Among 11 crystals that contain gallium, I searched for the one whose density is 4.85 g/cm³, with a tolerance of 0.10 g/cm³. I calculated the density for each candidate in turn using PBE in VASP.

For every candidate the mean atomic mass was known beforehand, as shown in the table.

| candidate | structure | mean atomic mass (u) |
|---|---|---|
| Ti4Al3Ga | Pmmm | 42.77 |
| Sc4GaN5 | I4/mmm | 31.96 |
| ScGaInSb3 | I4mm | 99.13 |
| Ga2Ag | R-3m | 82.44 |
| GaInSbP | Ima2 | 84.32 |
| Li4GaTl3Se8 | R3m | 83.90 |
| AlGa2P3 | C222_1 | 43.23 |
| GaInAsP | P1 | 72.61 |
| GaNi6Bi | Pmm2 | 78.86 |
| Ga3InSb2As2 | Amm2 | 89.67 |
| Sc3GaIn2N6 | R3 | 43.19 |

My choice was guided by a trend in earlier results for crystals that contain gallium: those with a higher mean atomic mass mostly also have a higher density.

I began the search with AlGa2P3 and obtained 3.44 g/cm³. Because the result was too low, I looked for a higher mean atomic mass and chose GaInAsP at 72.61 u. I got 4.83 g/cm³. I found that GaInAsP reaches 4.83 g/cm³, which meets the target, so the search ended here after two runs.